The biaxial strain in the (0001) plane is varied until the mean nearest-neighbour distance of SiC (P3m1) equals 1.872 Å to within 0.002 Å. Each run is a calculation with PBE in VASP 6.6.1. Runs can be carried out at -1.5, -0.75, 0, +0.75 and +1.5 % only.

An initial calculation at −0.75 % yields 1.884 Å. With the value too high, the relation that stretching a crystal usually moves its atoms apart determines the side on which to continue. The run at −1.5 % returns 1.873 Å. The result at −1.5 %, 1.873 Å, lies within the tolerance, and the search ends after two runs.